Goal: find the isotropic strain that brings the shortest interatomic distance of ZnAu (CsCl type) to 2.736 Å, give or take 0.007 Å. Method: PBE, code: the unnamed code. Runs are possible only at -2, -1, 0, +1, +2.5 and +3 %.

Starting point: +1 %, which gives 2.787 Å. The current result is too high. It helps to recall that stretching the lattice lengthens the bonds. Following that, we moved to −1 %, with a result of 2.732 Å. This is within the tolerance, and the search is complete after two runs.